Crystals of three elements screened for a prescribed mean nearest-neighbour distance

Among 8 crystals of three elements, the one with a mean nearest-neighbour distance of 2.07 Å, within 0.02 Å, is sought. The mean nearest-neighbour distance is calculated with AM05+U in VASP for one candidate at a time.

Known values of the mean atomic mass for the candidates are collected in the table below.

```json
[
  {"candidate": "CaTiO3", "structure": "cubic perovskite", "mean atomic mass (u)": 27.2},
  {"candidate": "TiSi2O6", "structure": "C2", "mean atomic mass (u)": 22.2},
  {"candidate": "Hg5Te3Se2", "structure": "I-4m2", "mean atomic mass (u)": 154.4},
  {"candidate": "NbCu3S4", "structure": "P-43m", "mean atomic mass (u)": 51.5},
  {"candidate": "SrTiO3", "structure": "cubic perovskite", "mean atomic mass (u)": 36.7},
  {"candidate": "MgMnS2", "structure": "P-4m2", "mean atomic mass (u)": 35.8},
  {"candidate": "YNiSb", "structure": "half-Heusler", "mean atomic mass (u)": 89.8},
  {"candidate": "BaSr3O4", "structure": "Pm-3m", "mean atomic mass (u)": 58.0}
]
```

Earlier results for crystals of three elements show that those with a higher mean atomic mass mostly have a larger mean nearest-neighbour distance. This is used to guide the choice of candidates.

As the first candidate, SrTiO3 is calculated, and its mean nearest-neighbour distance comes out as 2.12 Å. This result is above the target, so a crystal with a lower mean atomic mass is taken next: CaTiO3, whose mean atomic mass is 27.2 u. It gives 2.10 Å. The last result exceeds the target. A candidate with a lower mean atomic mass is therefore calculated: TiSi2O6 (22.2 u), which yields 1.65 Å. The search was concluded without a match after three runs. Based on the results obtained and the rule used to guide the search, the sought crystal is expected to have a mean atomic mass between 22.2 u and 27.2 u, but none of the untried candidates falls within this range. The closest result was obtained for CaTiO3, with 2.10 Å.